This section looks for the strain along [010] under uniaxial stress that gives Nb2MoO8 (Cmm2) a minimum direct gap of 2.40 eV, allowing a tolerance of 0.01 eV. The calculations were carried out with MGGAC in VASP. All structures had first been relaxed with HSE06, and these relaxed structures were then used for the calculations. The calculations were limited to the settings -3.6, -2.4, -1.2 and 0 %. Any answer therefore refers to one of these values rather than to a point in between.

I started at 0 %, which gives 2.25 eV. The first run used the setting at one end of the available range, and the value it gave was too low. This meant that only the settings on one side of it were left to try, so the next run used −1.2 %, which gave 2.30 eV.

A straight line through the last two runs reaches the target at about −3.6 %. The nearest available setting is −3.6 %, which gives 2.40 eV. This is within the tolerance, so the search ended here.